Among 9 crystals that contain tellurium, one with a formation energy within 0.03 eV/atom of -1.09 eV/atom is sought. Calculations with rVV10 in the unnamed code are run for one candidate at a time.

The following table lists the known mean atomic mass of each candidate.

| candidate | structure | mean atomic mass (u) |
|---|---|---|
| In4Sb2Te8S | C2/m | 117 |
| Zr4Te3Se3S2 | P3m1 | 87 |
| GeSnTeSe | Pm | 99 |
| WMo3Te8 | Pmm2 | 124 |
| ZrSnTe4 | P-3m1 | 120 |
| Sc2GeSb2Te7 | P3m1 | 108 |
| ScInTe3 | Cmc2_1 | 109 |
| In2TeO3 | Pma2 | 68 |
| W2Sn2Te3SeS4 | P3m1 | 100 |

Earlier results for crystals that contain tellurium show that those with a higher mean atomic mass mostly have a higher formation energy. This guides the choice of candidates.

The first candidate is ScInTe3, and its formation energy comes out as -0.71 eV/atom. Too high. The search turns to Zr4Te3Se3S2, whose mean atomic mass of 87 u is lower, and finds -1.09 eV/atom. Here the search is complete. This is the crystal that matches -1.09 eV/atom.